## Biaxial strain in the (0001) plane as a handle on the minimum direct gap of InSe (P-6m2)

The goal is a minimum direct gap of 0.61 eV, within 0.02 eV, for InSe (P-6m2). The setting to adjust is the biaxial strain in the (0001) plane, and each run uses RPBE+D3 in GPAW. You may choose from -2.4, -1.6, -0.8 and 0 %, and no other settings are possible.

The first run, at 0 %, gives 0.30 eV. Since the starting setting was an extreme one and its result came out too low, the search can only move in one direction. Trying −1.6 % gives 0.60 eV. This result lies within the tolerance, and the search ends here.